Calculations with r2SCAN+rVV10+SOC, run in the unnamed code, are used to find the pressure at which Ta2O5 (C2/c) has a lattice parameter a of 12.6616 Å to within 0.0090 Å. Only the following settings can be calculated: 0, 3, 6 and 9 GPa.

Starting at 9 GPa gives 12.6106 Å. Because pressure usually shortens the lattice parameters, a value that is too low points towards 3 GPa. That setting yields 12.7214 Å. A linear estimate from the last two runs puts the target near 6.2 GPa. The closest setting available, 6 GPa, gives 12.6637 Å. The search ends at 6 GPa: 12.6637 Å, within tolerance, after three runs.